**Exercise: setting the maximum gap near the Fermi level of YScInN3 (I4mm) by changing the share of N replaced by O**

We want to know at which share of N replaced by O the maximum gap near the Fermi level of YScInN3 (I4mm) comes to 0.61 eV, allowing 0.01 eV either way. PBEsol calculations in VASP 6.6.1 will tell us. You can only run the calculation at the following settings: 0, 3.7, 6.67 and 16.67 %.

We start at 16.67 % and get 0.69 eV. Our first run sat at the end of the range of settings, and its value came out too high. Only settings on one side remain, so we try 6.67 % next, which gives 0.66 eV. The last step went the right way but not far enough, so we go on to 0 %. It gives 0.56 eV. From a straight line through the last two points, the target should lie near 3.3 %. The closest setting we can use is 3.7 %, and there the result is 0.61 eV. That is close enough to the target of 0.61 eV, and we stop after four runs.